### Which share of Ni replaced by Co brings Ni3Sn2S2 (R-3m) to the wanted mean nearest-neighbour distance?

This report tracks a search: we vary the share of Ni replaced by Co for Ni3Sn2S2 (R-3m) until its mean nearest-neighbour distance reaches 2.3312 Å within 0.0020 Å, calculating with PBEsol in SIESTA. At present the workflow accepts just the settings 0, 33.3, 66.7 and 100 %.

The first run, at 66.7 %, gives 2.3054 Å. Since the value is too low and one point gives no direction, we make a second run at 33.3 %. It yields 2.3194 Å. The last two runs define a straight line that meets the target at roughly 5 %. We take 0 %, the nearest available setting, and obtain 2.3305 Å. This lies within the tolerance, and the search closes after three runs.